# Setting the strain along [111] under uniaxial stress so that Ba2ZrPbO6 (Fm-3m) has the required minimum direct gap

The minimum direct gap of Ba2ZrPbO6 (Fm-3m) is to be brought to 2.453 eV, within 0.004 eV, by choosing the strain along [111] under uniaxial stress. Each run is a PBEsol calculation in the unnamed code. Only -1, -0.5, 0, +0.5 and +1 % may be used as settings for the runs.

A first calculation at +0.5 % yields 2.386 eV. The value is below the target. With a single run the direction is unknown, so we try -0.5 %, which gives 2.431 eV. A linear estimate from the last two runs puts the target near -0.99 %. We take the closest setting, -1 %, and obtain 2.451 eV. This falls within the tolerance, which ends the search.